## Picking a crystal by its mean nearest-neighbour distance from crystals of space group Pm

Suppose we need a mean nearest-neighbour distance of 2.121 Å, within 0.020 Å, and have 13 crystals of space group Pm to choose from. Using PET-OMat-S in UPET, we calculate the mean nearest-neighbour distance of one candidate after another.

Here are the candidates with their known mean atomic mass:

| candidate | mean atomic mass (u) |
|---|---|
| Sc4Ga3BN8 | 31.99 |
| Mg3Zn2Cd3Se8 | 73.29 |
| Zn3Pt3Sn2 | 127.35 |
| Ga6Sb3As2P | 80.37 |
| Zn2Pb2Se3S | 101.77 |
| Al3Ga3Sb4As2 | 77.25 |
| AlGa3Sb4 | 90.40 |
| Al2Ga3In3As8 | 75.44 |
| Si7Ge8Sn | 56.02 |
| TaNb2V3N6 | 50.30 |
| TiNi6Ir2Si3 | 72.39 |
| MnFe2Ni6Pd3 | 69.84 |
| Hf2VNiSi4 | 72.37 |

Earlier results for crystals of space group Pm show that those with a higher mean atomic mass mostly have a larger mean nearest-neighbour distance. We use this to guide the choice.

1. The first candidate is Hf2VNiSi4, with a mean nearest-neighbour distance of 2.440 Å.
2. That is too high, so the next crystal should have a lower mean atomic mass: Sc4Ga3BN8, with 31.99 u. It gives 1.909 Å.
3. A straight line through the last two results puts the target at a mean atomic mass of about 48.11 u. Of the crystals left, TaNb2V3N6 (50.30 u) comes nearest, and it gives 2.118 Å.

That is close enough to the target of 2.121 Å, so this crystal is the answer.